The question considered is which strain along [111] under uniaxial stress brings the Fermi velocity of AlFe3 (Fm-3m) to 2.192 ×10⁵ m/s, with a tolerance of 0.009 ×10⁵ m/s. It is answered by PBEsol calculations in the unnamed code. Results exist for the settings -3.6, -2.4, -1.2 and 0 % only. Intermediate settings were not computed.

Starting at 0 %, the value obtained is 2.379 ×10⁵ m/s. A value that is too high at the outermost setting leaves only one direction open. This was the outcome of the first run, and the search continued with -2.4 %, which gave 2.258 ×10⁵ m/s. A linear estimate from the last two results places the target near -3.7 %. The closest setting, -3.6 %, gives 2.194 ×10⁵ m/s. The search is complete. The setting -3.6 % gives 2.194 ×10⁵ m/s, within the tolerance.